Calculations with MACE-MPA-0, run in MACE 0.3.16, are used here to find the share of N replaced by P that brings the lattice parameter b of YAl3N4 (Cm) to 3.647 Å within 0.040 Å. The search is confined to 0, 25, 50, 75 and 100 %, as these are the only settings at which runs can be made.

A first calculation is made at 25 %. It returns 3.422 Å.

Too low, then. To learn which way the value moves, a second calculation at 50 % follows, and it yields 3.641 Å.

This lands close enough to the target of 3.647 Å, and the search stops there.